This search goes through 11 films with (100) faces that contain selenium one at a time, calculating the ionisation energy with r2SCAN in the unnamed code, until one reaches 6.030 eV within 0.050 eV.

The table gives the band gap of each candidate, taken from earlier calculations.

| candidate | crystal structure | film | band gap (eV) |
|---|---|---|---|
| Cd2SeS(100) | P4/nmm | 4.0 Å | 1.22 |
| In2AgAsSe2(100) | I-4m2 | 4.3 Å | 0.57 |
| Zn4CdTe4Se(100) | Imm2 | 4.3 Å | 2.71 |
| Zn3Hg2Se5(100) | Imm2 | 4.1 Å | 2.09 |
| Mg2ZnCdSe4(100) | I-42m | 5.9 Å | 1.16 |
| Ba2HfSe4(100) | I4/mmm | 5.1 Å | 2.02 |
| SrAlGaSe4(100) | P4/nbm | 3.8 Å | 2.89 |
| Zn4CdTeSe4(100) | Imm2 | 8.2 Å | 2.01 |
| Ag2SiSe3(100) | Cmc2_1 | 6.0 Å | 1.87 |
| Zr5Ti5Se2O18(100) | – | 10 Å, Se at the surface | 2.47 |
| BeAg2SnSe4(100) | I-4 | 8.8 Å | 1.18 |

Among earlier results for films with (100) faces that contain selenium, those with a larger band gap mostly have a higher ionisation energy, which guides the choice here. The first candidate is Ba2HfSe4(100), with an ionisation energy of 4.891 eV. Too low. A larger band gap should help, so SrAlGaSe4(100) (2.89 eV) comes next, giving 6.002 eV. That identifies the crystal sought, and no further candidates are needed.